At which pressure does the mean nearest-neighbour distance of TiC (rock salt) reach 2.163 Å, within 0.001 Å? Calculations with PET-MAD-S 1.6 in UPET answer this. Runs could be performed at 0, 2, 4 and 8 GPa and at no other settings.

Starting at 0 GPa, the value obtained is 2.172 Å. The value so far was too high. Since pressure usually brings the atoms closer together, the next run moved to 2 GPa, which gave 2.166 Å.

The last step went the right way but not far enough, so the next run is at 8 GPa, further on. It gives 2.150 Å. The last two runs, joined by a straight line, point to about 3.1 GPa. The closest available setting, 4 GPa, gives 2.161 Å. Although the results for 2 GPa and 4 GPa enclose the target of 2.163 Å, neither lies within the tolerance, and no setting between them is available. The nearer one, 4 GPa, gives 2.161 Å. Interpolating linearly suggests a setting of about 3.2 GPa.